**Target mean nearest-neighbour distance: candidates among crystals that contain phosphorus**

We search 11 crystals that contain phosphorus for a mean nearest-neighbour distance of 2.63 Å, allowing 0.03 Å. The mean nearest-neighbour distance of each candidate is computed separately with CHGNet 0.3.0 in the chgnet package.

The following table gives the known mean atomic mass for all candidates.

| candidate | mean atomic mass (u) |
|---|---|
| AlGa2InP4 (I-42m) | 51 |
| In2AsP (P-4m2) | 84 |
| In4As3P (P-43m) | 89 |
| AlGaAsP (Pmc2_1) | 51 |
| Ga2AsP (P-4m2) | 61 |
| Ni2PF (R-3m) | 42 |
| Mn2P2O7 (C2/m) | 26 |
| Al2GaInP4 (P-42m) | 45 |
| Ca2PI (R-3m) | 60 |
| B5As2P2N (R3m) | 28 |
| Al2AsP (P-4m2) | 40 |

Earlier results for crystals that contain phosphorus show that those with a higher mean atomic mass mostly have a larger mean nearest-neighbour distance. This guides the choice of candidates. The first candidate is AlGa2InP4, and its mean nearest-neighbour distance comes out as 2.40 Å. The result falls short of the target. We move to a higher mean atomic mass and take Ga2AsP (61 u), which yields 2.41 Å. Too low. The next choice is In2AsP, whose mean atomic mass of 84 u is higher, and its result is 2.61 Å. This crystal falls within the tolerance and is therefore the match. The search took three runs.